The question here is at which biaxial strain in its plane the mean nearest-neighbour distance of MoTeS (single layer) reaches 2.5270 Å, within 0.0020 Å. We answer it with LDA calculations in CP2K. Only a fixed set of settings is available for runs, namely -1.5, 0, +1.5 and +3 %.

Starting at 0 %, we get 2.5046 Å. We know that stretching a crystal usually moves its atoms apart. With the current value too low, that points toward +3 %, which comes out at 2.5269 Å. With that, the result is inside the tolerance and no further runs are needed.